Goal: find the biaxial strain in the (0001) plane at which the volume per atom of RbMgF3 (P6_3/mmc) reaches 14.688 Å³, within 0.040 Å³. We run PET-OMat-S calculations in UPET. We can run the calculations only at -1.2, 0, +1.2 and +2.4 %.

We begin with −1.2 %, which yields 14.411 Å³. The current value is too low. Because stretching a crystal usually gives it more volume, the search continues with +1.2 % and gets 14.931 Å³. Drawing a straight line through the last two points puts the target near +0.1 %. At 0 %, the nearest option, we obtain 14.672 Å³. That is within the tolerance. The search takes three runs in total.

Here are the runs from this entry, in the order they ran.

| strain (%) | volume per atom (Å³) |
|---|---|
| −1.2 | 14.411 |
| 1.2 | 14.931 |
| 0 | 14.672 |